At which shear strain between [110] and [001] does the minimum direct gap of BP (zinc blende) come to 3.725 eV, within 0.030 eV? This is found out here by a series of calculations with HSE06, carried out in the unnamed plane-wave code. The choice of settings is limited, since a run can be set up only at 0, +1.5, +3 and +4.5 %.

At 0 %, the first run gives 4.353 eV. A value that is too high was found at the first setting, which lies at the edge of the available range. All remaining candidates are on one side of it. +1.5 % is therefore chosen, and the result is 4.147 eV.

A linear estimate from the last two runs puts the target at about +4.6 %. Since the nearest setting that can be used is +4.5 %, the next run is made there. It gives 3.714 eV. The required accuracy has been reached, and the search is finished with three runs.